Problem: at which strain along [0001] under uniaxial stress does the minimum optical phonon frequency of HfTiB4 (P6/mmm) reach 212.52 cm⁻¹, within 0.80 cm⁻¹? Calculations with PBEsol in VASP answer this. Admissible settings: 0, +1.2, +2.4 and +3.6 %. No intermediate values can be computed.

First run: 0 %, result 228.75 cm⁻¹.
The first run lies at a limit of the range, and its result is too high. Only one direction is left. The run at +2.4 % gives 218.23 cm⁻¹.
A line through the last two points meets the target at about +3.7 %. The run at +3.6 %, the nearest setting, yields 212.96 cm⁻¹.
This meets the target 212.52 cm⁻¹ within the tolerance. The search ends, having taken three runs.

The runs described above are listed below in the order in which they were made.

| strain (%) | min. optical phonon at Γ (cm⁻¹) |
|---|---|
| 0 | 228.75 |
| 2.4 | 218.23 |
| 3.6 | 212.96 |